**Search for a target mean nearest-neighbour distance among crystals of four elements**

The question is which of 10 crystals of four elements has a mean nearest-neighbour distance within 0.0200 Å of 2.5719 Å. WC calculations in SIESTA 5.4.2 are done for one candidate at a time. Each candidate is listed below with its known mean atomic mass.

```
candidate,structure,mean atomic mass (u)
GaBAsP,R3m,46.6
ZrHfCo4Ge4,Cmmm,79.6
Ti4AlCoN2,P-6m2,38.2
KLiNb2O6,R3,32.8
ZrHf2TaN4,I-4m2,85.6
GaIn3As3P,Pmm2,83.7
AlAuSeS,Pmn2_1,83.7
KLiWCl6,F-43m,49.2
Ba4TiSnO8,C2/m,60.3
MgZnGeSb2,P-6m2,81.2
```

Among crystals of four elements, a higher mean atomic mass has mostly gone together with a larger mean nearest-neighbour distance in earlier results, and the choice was made accordingly.

1. The first calculation is for KLiNb2O6 and gives 2.0014 Å.
2. The value is below the target, and GaIn3As3P, with a higher mean atomic mass of 83.7 u, is tried next. It gives 2.5596 Å.

With this result the search is complete: this crystal is the one required.